We want to find, among 13 crystals that contain boron, a crystal with a formation energy of 0.34 eV/atom, allowing 0.06 eV/atom either way. The formation energy is calculated for one candidate after another with PBE+D3(BJ) in VASP 6.6.1. The table below lists the volume per atom of each candidate, taken from earlier calculations.

```
candidate     structure  volume per atom (Å³)
GaB3As2N2          Imm2                15.463
AlB5Sb6            Amm2                23.113
AlB2As3           P-3m1                16.208
AlB2As3           P-6m2                17.577
InB6N7             Fmm2                 9.887
AlB2Sb3           P-6m2                21.917
GaB5P3N3           Amm2                13.004
NaBBr4             Cmcm                28.331
AlB5P2N4           Amm2                11.835
InB7P4N4           Pmm2                12.761
Al3GaB4As4N4      P-6m2                15.137
AlGa3B2P6         P-6m2                17.751
AlB2P3            P-6m2                15.364
```

Earlier results tell us something helpful about crystals that contain boron: those with a larger volume per atom mostly have a higher formation energy. We let this guide the search.

Starting with AlB2As3 (P-3m1), we get a formation energy of 0.22 eV/atom. We are below the target, so we go to AlB2As3 (P-6m2), whose volume per atom of 17.577 Å³ is larger. This gives 0.29 eV/atom. We are now close enough to the target of 0.34 eV/atom, and this crystal is the one we wanted.